### Selecting from crystals that contain aluminium by maximum zone-centre phonon frequency without LO shift

The question is which of 8 crystals that contain aluminium has a maximum zone-centre phonon frequency without LO shift of 339.3 cm⁻¹. A tolerance of 10.0 cm⁻¹ is allowed. Each candidate is calculated one at a time with PBE in VASP. Earlier calculations give the bulk modulus of each candidate. The table lists these values.

```
candidate           bulk modulus (GPa)
AlBSb2 (P-4m2)                    65.6
Sc5AlN6 (C2/m)                   202.6
Al3Sb2As (Imm2)                   54.3
AlIn3Bi4 (P-43m)                  32.4
Mg4Al6SO12 (I-43m)               100.7
Al3Ni2Rh (P-3m1)                 169.5
Al2TeC (R3m)                      60.5
Al4BiP3 (Amm2)                    65.7
```

The choice rests on earlier results for crystals that contain aluminium. There, a higher bulk modulus mostly comes with a higher maximum zone-centre phonon frequency without LO shift. Al2TeC is calculated first. Its maximum zone-centre phonon frequency without LO shift is 668.8 cm⁻¹. Too high. The next candidate needs a lower bulk modulus. We take AlIn3Bi4, at 32.4 GPa. The result is 241.3 cm⁻¹. The last two results define a straight line. It reaches the target at a bulk modulus of roughly 38.8 GPa. The nearest candidate left is Al3Sb2As, at 54.3 GPa, which gives 332.4 cm⁻¹. The result meets 339.3 cm⁻¹. So this crystal is the answer.